Searching among crystals of two elements for a given isotopically pure lattice thermal conductivity at 300 K

The search concerns 16 crystals of two elements. The aim is to find one with an isotopically pure lattice thermal conductivity at 300 K of 200.37 W/(m K) ± 8.00 W/(m K), calculating the candidates one at a time with PBEsol in VASP 6.6.1.

Earlier calculations provide the following transverse speed of sound for the candidates.

```json
[
  {"candidate": "Si9Pb", "structure": "Imm2", "transverse speed of sound (km/s)": 3.723},
  {"candidate": "K2S", "structure": "antifluorite", "transverse speed of sound (km/s)": 2.328},
  {"candidate": "OsSe2", "structure": "Pnnm", "transverse speed of sound (km/s)": 3.050},
  {"candidate": "MgS", "structure": "zinc blende", "transverse speed of sound (km/s)": 2.971},
  {"candidate": "SrS", "structure": "rock salt", "transverse speed of sound (km/s)": 3.049},
  {"candidate": "Ca2Si", "structure": "antifluorite", "transverse speed of sound (km/s)": 3.555},
  {"candidate": "AlN", "structure": "P4_2/mnm", "transverse speed of sound (km/s)": 5.568},
  {"candidate": "GaSb", "structure": "R-3m", "transverse speed of sound (km/s)": 2.280},
  {"candidate": "Si3Ge", "structure": "P3m1", "transverse speed of sound (km/s)": 4.308},
  {"candidate": "MgO", "structure": "rock salt", "transverse speed of sound (km/s)": 5.963},
  {"candidate": "CaSe", "structure": "rock salt", "transverse speed of sound (km/s)": 2.983},
  {"candidate": "AlAs", "structure": "wurtzite", "transverse speed of sound (km/s)": 3.208},
  {"candidate": "SrCl2", "structure": "fluorite", "transverse speed of sound (km/s)": 2.167},
  {"candidate": "Si3Sn", "structure": "R3m", "transverse speed of sound (km/s)": 3.515},
  {"candidate": "RuSi", "structure": "P2_13", "transverse speed of sound (km/s)": 3.640},
  {"candidate": "Si3N4", "structure": "I-43d", "transverse speed of sound (km/s)": 6.501}
]
```

Previous results for crystals of two elements relate the two properties. Those with a higher transverse speed of sound mostly have a higher isotopically pure lattice thermal conductivity at 300 K, and this directs the choice.

For the first candidate, SrS, the calculated isotopically pure lattice thermal conductivity at 300 K is 12.63 W/(m K).

To raise the value, a candidate with a higher transverse speed of sound is taken: MgO, at 5.963 km/s. The result is 64.31 W/(m K).

Since the value is too low, the search moves to a higher transverse speed of sound. Si3N4, with 6.501 km/s, gives 194.88 W/(m K).

The result matches the target of 200.37 W/(m K) within the tolerance. This crystal is the one looked for.